Among 12 crystals of space group R-3m, a crystal with a density of 4.15 g/cm³, within 0.10 g/cm³, is sought. Calculations with PBE in VASP are carried out for one candidate after another. The candidates are listed below together with their known mean atomic mass.

```
candidate  mean atomic mass (u)
Ge3Sn3N8                   49.0
Zr5Al2C3                   54.6
Zn                         65.4
BePbS2                     70.1
In2TeC                     92.3
Mg2ZnAg3                   72.9
MnCdS2                     57.9
Zr5Hf2N7                   65.1
CaNi4O8                    31.0
Eu2SeO                     99.7
Sc6AlN7                    28.2
LiAsO2                     28.5
```

Earlier results for crystals of space group R-3m show that those with a higher mean atomic mass mostly have a higher density. This was used to guide the choice of candidates.

The search begins with In2TeC, which gives 7.32 g/cm³. Since the value is too high, a candidate with a lower mean atomic mass is chosen. Ge3Sn3N8 (49.0 u) gives 6.82 g/cm³. A crystal with a lower mean atomic mass is required, as the last value is too high. Sc6AlN7, whose mean atomic mass is 28.2 u, yields 4.22 g/cm³. The target of 4.15 g/cm³ is matched within the tolerance by this crystal, and the search was closed after three runs.